The task is to find the strain along [110] under uniaxial stress at which the Fermi velocity of TaNbC2 (P4/mmm) reaches 8.58 ×10⁵ m/s, within 0.01 ×10⁵ m/s. This is determined by calculations with WC in SIESTA. Only the settings -0.75, 0, +0.75 and +1.5 % can be run.

At 0 %, the calculated value is 8.72 ×10⁵ m/s. This is above the target. Since one run does not show which direction to take, a second run is made at +1.5 %. It gives 8.58 ×10⁵ m/s. The result is within the tolerance, so no further runs are needed. Total: two runs.